Among 12 crystals that contain aluminium, one with a minimum direct gap of 1.911 eV, within 0.200 eV, was sought. Each candidate was calculated in turn with r2SCAN0 in VASP. The crystal structures had been relaxed with r2SCAN before these calculations. The following table lists the mean atomic mass of each candidate, which was known before any calculation.

```
candidate   structure  mean atomic mass (u)
Al2GaInP4       P-4m2                  45.3
LaAlO3           R-3c                  42.8
Sc4Al3N7          R3m                  25.6
LuSc2AlO6       P-6m2                  38.8
AlInAs2         I-42d                  72.9
AlB2PN2          P3m1                  17.9
ScAl3O6           R-3                  22.2
AlIn2N3          C2/m                  49.8
Al2GaInSb4      P-4m2                  90.7
Sc4Al3N7         R-3m                  25.6
AlGa2Sb3         P3m1                  88.6
Al5Sb3As2        Imm2                  65.0
```

Among crystals that contain aluminium, a higher mean atomic mass mostly went with a smaller minimum direct gap in earlier results, and the search made use of this. First, ScAl3O6 was calculated, giving 8.475 eV. This was too high, so a crystal with a higher mean atomic mass came next: AlGa2Sb3, with a mean atomic mass of 88.6 u. It gave 1.738 eV. This crystal satisfied the target within the tolerance, and no further candidates were checked.